An electron affinity of 3.833 eV, to within 0.060 eV, is wanted from among 13 films with (11-20) faces. The electron affinity is worked out in SIESTA with PBEsol, one crystal at a time. Crystal structures were relaxed with r2SCAN before these calculations.

The table lists the band gap for each candidate, taken from earlier calculations.

| candidate | crystal structure | film | band gap (eV) |
|---|---|---|---|
| KAsF6(11-20) | R-3 | 3.7 Å | 5.79 |
| Cd4Te2SeS(11-20) | R3m | 11.0 Å | 1.29 |
| NaBiO3(11-20) | R-3 | 8.4 Å | 0.85 |
| ScInN2(11-20) | P3m1 | 3.6 Å | 1.73 |
| Al2In2P3N(11-20) | P3m1 | 7.7 Å | 1.20 |
| In5P3N2(11-20) | R3m | 7.8 Å | 0.70 |
| GaInP2(11-20) | R3m | 8.0 Å | 1.33 |
| GaInAsN(11-20) | P3m1 | 5.6 Å | 0.50 |
| Ga2PN(11-20) | P3m1 | 5.3 Å | 1.05 |
| GaIn4As5(11-20) | R3m | 8.5 Å | 1.01 |
| LuZnCuAs2(11-20) | P3m1 | 4.0 Å | 1.29 |
| Ge3Sn(11-20) | R3m | 8.3 Å, H-capped | 0.86 |
| Cd5SeS4(11-20) | R3m | 4.2 Å | 2.32 |

In earlier results for films with (11-20) faces, the electron affinity was mostly smaller where the band gap was larger. This rule, limited to films with (11-20) faces, informs the selection.

The first candidate is KAsF6(11-20), with an electron affinity of 3.272 eV.

The result falls short. Choosing a smaller band gap leads to Cd5SeS4(11-20) (2.32 eV), which gives 3.701 eV.

Too low. The next candidate should have a smaller band gap, so GaInP2(11-20) (1.33 eV) is tried. It gives 3.871 eV.

This crystal is the one sought. The search is complete after three runs.